**Selecting one of the crystals that contain titanium by its mean nearest-neighbour distance**

Calculations with SevenNet-l3i5+D3(BJ) in SevenNet 0.13.0 search 11 crystals that contain titanium for a mean nearest-neighbour distance of 2.11 Å, within 0.01 Å. One candidate is calculated at a time. The table lists the candidates with their known mean atomic mass.

| candidate | mean atomic mass (u) |
|---|---|
| Sr2HfTiO6 (I4/m) | 49.8 |
| Sr2ZrTiO6 (I4/m) | 41.0 |
| Ca2TiMnO6 (P4/mmm) | 27.9 |
| BaTiO3 (R3m) | 46.6 |
| Ba2ZrHf2TiPb2O12 (Fmmm) | 68.9 |
| Mg2TiGeO6 (Cc) | 26.5 |
| TiO2 (P4_2/nmc) | 26.6 |
| KLaTi2O6 (Amm2) | 37.0 |
| Ti2GeO6 (C222) | 29.4 |
| SrTiO3 (R3m) | 36.7 |
| TiSiO4 (P2) | 23.3 |

Earlier results for crystals that contain titanium show that those with a higher mean atomic mass mostly have a larger mean nearest-neighbour distance. This trend guided the choice of candidates. The search begins with KLaTi2O6, which gives 2.09 Å. The value is too low. The search moves to a higher mean atomic mass. Sr2ZrTiO6, with 41.0 u, gives 2.11 Å. The crystal meets the condition. The search took two runs.